**Search over biaxial strain in the (100) plane for a wanted in-plane stress of Ni3Cu3Sn2 (Amm2)**

Calculations with PBE in VASP 6.6.1 determine the biaxial strain in the (100) plane that brings the in-plane stress of Ni3Cu3Sn2 (Amm2) to 4.27 GPa within 0.50 GPa. Runs are possible only at -2.4, -1.2, +1.2 and +2.4 %.

The first run, at -2.4 %, gives -5.69 GPa. As more stretching needs more tensile stress, a value that is too low points to -1.2 %. That run gives -2.63 GPa. A straight line through the last two runs reaches the target at about +1.5 %. The nearest available setting, +1.2 %, gives 2.26 GPa. By a straight line through the last two runs, the target lies at about +2.2 %. Run at +2.4 %, the nearest available: 4.18 GPa. The search is complete after four runs, as this result lies within tolerance.

All runs, in the order made:

| strain (%) | in-plane stress (GPa) |
|---|---|
| -2.4 | -5.69 |
| -1.2 | -2.63 |
| 1.2 | 2.26 |
| 2.4 | 4.18 |